This section determines the biaxial strain in the (001) plane for which Mg2C3 (Pnnm) attains a density of 2.280 g/cm³, to within 0.006 g/cm³, using r2SCAN+rVV10 calculations in VASP. For this question, the available settings are -3.6, -2.4, -1.2 and 0 %. Runs at any setting in between cannot be made.

The search begins at 0 %, where the result is 2.267 g/cm³.
So far the value is too low. Since stretching a crystal usually lowers its density, the next setting should lie on the side that corrects this, and −1.2 % was chosen. It gave 2.298 g/cm³.
The closest result is that of 0 %, with 2.267 g/cm³. It belongs to one of the two neighbouring settings −1.2 % and 0 %, whose results enclose the target of 2.280 g/cm³ without either falling within the tolerance. A straight line between them reaches the target at about −0.5 %.